Searching crystals that contain boron for a target volume per atom

There are 11 crystals that contain boron to choose from. We want one with a volume per atom of 12.72 Å³, give or take 0.40 Å³. We calculate one candidate at a time with revPBE in VASP. Below is the known mean atomic mass for each candidate.

| candidate | mean atomic mass (u) |
|---|---|
| BP (zinc blende) | 20.89 |
| BAs (P4/mmm) | 42.87 |
| HfB (rock salt) | 94.65 |
| ZrB (P4/mmm) | 51.02 |
| BP (wurtzite) | 20.89 |
| CaBeBC (P3m1) | 17.98 |
| BAs (zinc blende) | 42.87 |
| BN (zinc blende) | 12.41 |
| BN (wurtzite) | 12.41 |
| HfB2 (P6/mmm) | 66.70 |
| ZrB (rock salt) | 51.02 |

I used a trend from earlier results for crystals that contain boron. In these, a higher mean atomic mass mostly comes with a larger volume per atom. The search begins with ZrB (P4/mmm). Its volume per atom is 17.50 Å³. This is too high. So we pick a crystal with a lower mean atomic mass: CaBeBC, with 17.98 u. It gives 12.46 Å³. This result is within the tolerance, so the search is over. This is the crystal we wanted.